For AlNiCu2 (F-43m), a density of 7.74 g/cm³ is targeted, with a tolerance of 0.01 g/cm³. The pressure is varied, and each setting is calculated with PBEsol in VASP 6.6.1. The search is restricted to 0, 1.5, 3 and 6 GPa, since runs are possible at these settings alone.

At 0 GPa, the result is 7.61 g/cm³. The value obtained so far was too low. It is known that pressure raises the density. The next run therefore used 3 GPa, on the side this points to. It gave 7.74 g/cm³. The target was 7.74 g/cm³, and this result lies within the tolerance. The search therefore ends.